Using r2SCAN+rVV10 in the unnamed plane-wave code, the density is calculated for one candidate after another, in order to find which of 10 crystals of three elements reaches 10.08 g/cm³ within 0.20 g/cm³.

The mean atomic mass is known for every candidate and is given in the following table.

| candidate | structure | mean atomic mass (u) |
|---|---|---|
| Ge2SeS | P2_1/c | 64.1 |
| SnPbTe2 | P4/mmm | 145.3 |
| MgMnS2 | P-4m2 | 35.8 |
| Ga3AsN2 | Cmc2_1 | 52.0 |
| SnSiO4 | P6_3mc | 35.1 |
| AgPN2 | I-42d | 41.7 |
| ScIn3N4 | P3m1 | 55.7 |
| ScZnNi | Cmcm | 56.3 |
| Rb3W2Cl9 | P6_3/mmc | 67.4 |
| PdPtSi2 | Pmc2_1 | 89.4 |

The choice is guided by earlier results for crystals of three elements: where the mean atomic mass is higher, the density is mostly higher as well.

The first candidate is ScIn3N4, whose density comes out as 6.10 g/cm³. The result lies below the target. The next choice is therefore PdPtSi2, whose mean atomic mass of 89.4 u is higher. Its result is 10.03 g/cm³. This lies within the tolerance, and the crystal is accordingly the one sought.